We sought the share of Zn replaced by Cd at which the mean nearest-neighbour distance of ZnCo2Si (P4/mmm) reaches 2.374 Å, within 0.002 Å. The mean nearest-neighbour distance was calculated with PBEsol in SIESTA 5.4.2. Only 0, 33.3, 66.7 and 100 % are available as settings for the runs.

A first calculation at 100 % yields 2.440 Å.
Since the first run used an extreme setting and came out too high, the search could only continue in one direction. 33.3 % was next and gave 2.378 Å.
We went further in the same direction, to 0 %. This gives 2.373 Å.
The search stops here, since the result matches 2.374 Å within the tolerance.